The question is which of 10 crystals that contain selenium has a minimum direct gap of 0.821 eV, within 0.070 eV. We calculate the minimum direct gap for one candidate at a time, with TASK in GPAW. We took the crystal structures from an earlier relaxation with PBEsol. The following table gives the known mean atomic mass of the candidates.

| candidate | mean atomic mass (u) |
|---|---|
| Pb2SeS (P3m1) | 131 |
| Zn4Te2SeS (Amm2) | 78 |
| HgCdSe2 (Pmn2_1) | 118 |
| Hg2SeS (P3m1) | 128 |
| Cd2HgSeS2 (Imm2) | 95 |
| Cd2TeSe (P3m1) | 108 |
| Cd6SeS5 (P3m1) | 76 |
| ZrHfSe4 (P-4m2) | 98 |
| Na2Se (antifluorite) | 42 |
| Zn2Cd2SeS3 (P3m1) | 66 |

The choice is guided by earlier results for crystals that contain selenium. In those, crystals with a higher mean atomic mass mostly show a smaller minimum direct gap.

The first candidate is Zn4Te2SeS. Its minimum direct gap comes out as 2.255 eV. The value exceeds the target. A candidate with a higher mean atomic mass is Cd2TeSe (108 u), and its result is 1.520 eV. Since we are above the target, we move to a higher mean atomic mass. Hg2SeS, at 128 u, gives 0.174 eV. Joining the two latest results by a straight line, we expect the target near a mean atomic mass of 118 u. We take HgCdSe2, whose mean atomic mass of 118 u is nearest, and obtain 0.869 eV. The search is complete: this is the crystal we were after, found after four runs.